Aim: to find the thickness of a film with (11-20) faces at which the ionisation energy of ZnCdO2 (P3m1) reaches 5.51 eV, within 0.01 eV. Method: PBEsol calculations in SIESTA. The available settings are limited to 6.7, 10.1, 13.5 and 16.8 Å, and each run uses one of these.

Run 1, at 16.8 Å, gives 5.44 eV.

Since the result at the extreme setting was already too low, the search continues on the one remaining side with 13.5 Å, which gives 5.50 eV. The result agrees with the target of 5.51 eV to within the tolerance, so the search is complete after two runs.